Hf3P2Se2S (Amm2): the pressure at which a target lattice parameter a is reached

This page records a search for the pressure that gives Hf3P2Se2S (Amm2) a lattice parameter a of 3.4324 Å, within 0.0050 Å. All runs were made with PBE in VASP 6.6.1. Runs may be carried out at 0, 1.5, 3, 4.5 and 6 GPa, and at no other settings.

The first run is made at 0 GPa, and 3.5403 Å is obtained. Because pressure usually shortens the lattice parameters, a value that is too high indicates on which side the next setting should lie. The setting 3 GPa was taken and yielded 3.4810 Å. The last two runs are joined by a straight line, which meets the target at about 5.5 GPa. The nearest setting, 6 GPa, gives 3.4304 Å. The target of 3.4324 Å is reached within the tolerance. No further settings were tried.